Selecting one of the crystals of space group R-3m that contain sulfur by its elastic constant C33

Calculations with PBE in the unnamed code are run on 8 crystals of space group R-3m that contain sulfur, one after the other, until one has an elastic constant C33 of 65.46 GPa within 1.00 GPa. The formation energy of each candidate is known from earlier calculations:

<table>
<tr><th>candidate</th><th>formation energy (eV/atom)</th></tr>
<tr><td>ZrSn3S8</td><td>-0.62</td></tr>
<tr><td>Ge2SeS</td><td>-0.21</td></tr>
<tr><td>Sn2SeS</td><td>-0.42</td></tr>
<tr><td>KYS2</td><td>-1.92</td></tr>
<tr><td>CsS2O6</td><td>-0.58</td></tr>
<tr><td>KSbS2</td><td>-0.70</td></tr>
<tr><td>Pb2SeS</td><td>-0.56</td></tr>
<tr><td>TiSn3S8</td><td>-0.56</td></tr>
</table>

Among crystals of space group R-3m that contain sulfur, earlier results link a higher formation energy to a higher elastic constant C33 in most cases. We use this to choose.

A first calculation on ZrSn3S8 gives 74.80 GPa.

The result exceeds the target. We move to KSbS2, with a lower formation energy of -0.70 eV/atom, and get 65.30 GPa.

KSbS2 satisfies the target with 65.30 GPa. The search ends after two runs.